A crystal with a chosen band gap among crystals of space group P4mm that contain oxygen

Among 11 crystals of space group P4mm that contain oxygen, we look for a crystal whose band gap equals 0.4 eV within 0.1 eV. Each candidate is calculated in turn with rev-vdW-DF2 in VASP 6.6.1. Earlier calculations provide the formation energy for every candidate, as the following table shows.

```
candidate    formation energy (eV/atom)
CdCuSnO3                         -0.930
Zn2GeSn3O6                       -1.282
ZnGe2Sn3O6                       -1.301
SnPbO2                           -1.363
MgGe2O3                          -1.608
Zn2Cu3Ge3O8                      -0.917
MgZrO3                           -2.993
Sn5PbO6                          -1.415
GaTlO2                           -1.071
ZnCu2SnO4                        -0.916
AlBiO3                           -2.312
```

We rely on earlier results for crystals of space group P4mm that contain oxygen, in which a higher formation energy mostly accompanies a smaller band gap, to select among the candidates. We start with ZnGe2Sn3O6, whose band gap comes out at 1.3 eV. Being above the target, this points to a crystal with a higher formation energy, and ZnCu2SnO4, at -0.916 eV/atom, yields 0.0 eV. A linear estimate from the last two points suggests a formation energy near -1.034 eV/atom. The closest remaining candidate is GaTlO2, at -1.071 eV/atom, giving 0.4 eV. With this result, the search finds the crystal that matches the target of 0.4 eV.